At what pressure does the volume per atom of Ti (bcc) come to 15.54 Å³, within 0.20 Å³? This is answered by calculations with r2SCAN, carried out in VASP. The data set contains runs for 0, 5, 10 and 20 GPa, and for no other settings.

The first setting tried is 5 GPa, and the result is 16.50 Å³. Because pressure lowers the volume per atom, a value that is too high tells us which side to search next. The next setting is 20 GPa, with a result of 14.92 Å³. Drawing a straight line through the last two results puts the target near 14.1 GPa. The closest setting that can be used is 10 GPa, and it gives 15.90 Å³. Between the neighbouring settings 10 GPa and 20 GPa, the result passes through the target of 15.54 Å³. Neither of the two results is within the tolerance, however, so no setting is accepted. The closest result comes from 10 GPa and is 15.90 Å³. A linear estimate places the target at about 13.7 GPa.